The aim here is to find the biaxial strain in the (001) plane that gives Ba2SnO4 (I4/mmm) a maximum zone-centre phonon frequency without LO shift of 627.7 cm⁻¹, within 6.0 cm⁻¹. All runs use PBEsol, in the unnamed code. The available runs are limited to -1.6, -0.8, 0, +0.8 and +1.6 %.

At +1.6 %, the first run gives 543.5 cm⁻¹. The opening run used the extreme setting at one end. Its result was too low. So the search moves inward to 0 %. This gives 600.7 cm⁻¹. A linear estimate from the last two runs puts the target near -0.76 %. The closest available setting is -0.8 %, which gives 631.1 cm⁻¹. With this, the target is reached. Three runs were needed in total.